At which strain along the line at right angles to a shortest lattice vector under uniaxial stress does ZrPtSn2Se4S4 (single layer) reach a mean nearest-neighbour distance of 2.514 Å, to within 0.001 Å? This is settled by PBEsol calculations run in the unnamed plane-wave code. Runs can be done at 0, +0.75, +1.5 and +3 % only.

Starting point 0 % yields 2.511 Å. With the value too low and the fact that stretching a crystal usually moves its atoms apart, +1.5 % is the next setting to run. It yields 2.518 Å. The target should fall at about +0.64 %, going by a straight line through the last two runs. +0.75 % is the nearest available choice and gives 2.514 Å. That is within tolerance, so the search stops here.